At which number of layers does the electron affinity of GaInSe2 (C2/m) reach 4.33 eV, within 0.02 eV? This was determined with PBE+D3(BJ) calculations in VASP. Runs are restricted to 1, 2, 3 and 4 layers.

Starting at 1 layer, the calculation yields 4.06 eV. Here the opening run sat at a limit of the range and came out too low. The search therefore turns to the remaining side, where 3 layers gives 4.32 eV. The result meets the target of 4.33 eV within the tolerance, which ends the search.